### NaAgBrCl (R3m): biaxial strain in the (0001) plane required for a target strain normal to the plane

The strain normal to the plane of NaAgBrCl (R3m) is to be brought to 0.970 % (tolerance 0.200 %) by varying the biaxial strain in the (0001) plane. Each run uses PBEsol in VASP. Only the following settings are open for runs: -1.5, -0.75, +0.75 and +1.5 %.

The first calculation, at -1.5 %, yields 1.963 %. The value is too high. A crystal that is stretched in a plane usually gets thinner across it, so the search moves to +0.75 %, which gives -0.972 %. A linear estimate gives about -0.74 %. Run at -0.75 %, nearest possible: 0.973 %. That meets the target 0.970 % within tolerance. Search stopped after three runs.